**Screening of crystals of space group Fm-3m for a given maximum zone-centre phonon frequency without LO shift**

The question is which of 12 crystals of space group Fm-3m has a maximum zone-centre phonon frequency without LO shift of 773.08 cm⁻¹, within 20.00 cm⁻¹. The maximum zone-centre phonon frequency without LO shift is calculated for one candidate at a time with r2SCAN in the unnamed plane-wave code. The following table gives, for each candidate, the volume per atom taken from earlier calculations.

```
candidate	volume per atom (Å³)
Tl2SiF6	16.711
Sr6HfO8	17.338
Cs2GeF6	20.141
CaSiF6	15.217
CaTiF6	17.492
ScPb2SbO6	13.316
Zn6WO8	10.842
Cs2ScAgCl6	28.686
Cs2GePbI6	46.179
Ba2TaRuO6	13.326
Ba2LuSbO6	14.631
Sr2LaNbO6	15.936
```

Earlier results for crystals of space group Fm-3m show that those with a larger volume per atom mostly have a lower maximum zone-centre phonon frequency without LO shift. This guides the choice of candidates.

1. The first candidate is Tl2SiF6, with a calculated maximum zone-centre phonon frequency without LO shift of 714.07 cm⁻¹.
2. To bring the result up, a candidate with a smaller volume per atom is needed. The next calculation is for Ba2LuSbO6, with a volume per atom of 14.631 Å³, and gives 757.31 cm⁻¹.

This crystal is therefore the one sought, and the search ends here.